Search over pressure for a target density of K2AgSbBr6 (Fm-3m)

I wanted to know at which pressure the density of K2AgSbBr6 (Fm-3m) reaches 4.043 g/cm³, within 0.020 g/cm³. I answered this with calculations using PBEsol in GPAW. Only the settings 0, 1, 2, 3 and 4 GPa are open to calculation here.

I started at 0 GPa, which gives 3.920 g/cm³.

The current value is too low. From physics, pressure raises the density. The next setting is therefore 1 GPa, and there the value is 4.052 g/cm³. That result lies close enough to the target of 4.043 g/cm³, and the search stops after two runs.